**Target in-plane stress of GaCuTe2 (I-42d): search over the biaxial strain in the (001) plane**

At which biaxial strain in the (001) plane does GaCuTe2 (I-42d) reach an in-plane stress of −0.554 GPa, within 0.100 GPa? This is answered with PET-OMAD-S calculations in UPET 0.3.1. Only the settings -1.6, -0.8, +0.8 and +1.6 % are available for calculation.

At +1.6 %, the first run yields 0.957 GPa. The last result was too high. The relevant physical fact is that more stretching needs more tensile stress. Accordingly, +0.8 % was chosen next. This run gave 0.485 GPa. A linear estimate from the last two runs places the target near −0.96 %. The run at −0.8 %, the nearest available setting, gives −0.504 GPa. This result matches the target of −0.554 GPa within the tolerance. The search ends here, after three runs.

Every run described above appears in the table below, listed in the order it was made.

```
strain (%)  in-plane stress (GPa)
1.6                         0.957
0.8                         0.485
−0.8                       −0.504
```